Pressure needed for a chosen volume per atom in LiCl (wurtzite)

We look for the pressure at which LiCl (wurtzite) has a volume per atom of 19.54 Å³. A deviation of up to 0.10 Å³ is accepted. Each run is a PBE calculation with VASP. Only the settings 0, 1, 2, 3 and 4 GPa are available for runs.

We start at 0 GPa. The result is 20.91 Å³. The last result is too high. The relevant physics is that pressure lowers the volume per atom. 1 GPa lies on the side this suggests. Its result is 20.14 Å³. From a linear estimate, the target lies at about 1.8 GPa. We pick 2 GPa, the nearest available setting, and get 19.50 Å³. The result falls within the tolerance. The search is done, with three runs in total.

Below is a record of each run. The first row is the first run made.

| pressure (GPa) | volume per atom (Å³) |
|---|---|
| 0 | 20.91 |
| 1 | 20.14 |
| 2 | 19.50 |